For WAs2 (C2/m), which biaxial strain in the (001) plane gives a strain normal to the plane of -0.351 % within 0.060 %? Calculations with PBEsol in the unnamed code decide. Given: calculations can be carried out at -1, -0.5, +0.5 and +1 % and at no intermediate or further setting.

Run 1 (-0.5 %): 0.332 %.

The value so far is too high. Since a crystal that is stretched in a plane usually gets thinner across it, the next setting is +0.5 %, on the side this indicates. It gives -0.316 %.

The target is -0.351 %, and this result is within the tolerance. Total: two runs.